## Reaching a set density in ZnCuSe2 (R3m) by varying the biaxial strain in the (0001) plane

Goal: find the biaxial strain in the (0001) plane at which ZnCuSe2 (R3m) has a density of 5.492 g/cm³ (±0.010 g/cm³). All runs used r2SCAN in VASP. Runs are only available at -2, -1, 0, +1 and +2 %.

First run at -1 %, result 5.622 g/cm³. Since stretching a crystal usually lowers its density and the value so far is too high, +1 % is the next setting to try. It gives 5.494 g/cm³. This is within the tolerance, and the search is done.